The question here is at which uniaxial strain along x the minimum direct gap of TiO2 (anatase) comes within 0.01 eV of 2.74 eV. I answered it with r2SCAN calculations in the unnamed code. My runs can be set up at 0, +1.37, +3.72 and +5.27 % and nowhere else.

I started at 0 %, which gives 2.87 eV.

The first run was at an extreme setting and gave a value that was too high. Only settings on one side of it remain, so I continued with +3.72 %, which gives 2.74 eV.

The result meets the target of 2.74 eV within the tolerance, so the search ends after two runs.